# Finding the thickness of a film with (001) faces that gives FeB (Pnma) a chosen mean nearest-neighbour distance

At which thickness of a film with (001) faces does the mean nearest-neighbour distance of FeB (Pnma) reach 1.912 Å, within 0.002 Å? Calculations with MACE-MPA-0 in MACE answer this. For this question the available settings are 4, 5.9, 7.9 and 9.9 Å, and the answer must be drawn from among them.

Starting at 7.9 Å, we find 1.921 Å. The value is too high. Since one run alone does not show which way to go, we make a second at 5.9 Å, which gives 1.911 Å. This is close enough to the target, and no further run is needed.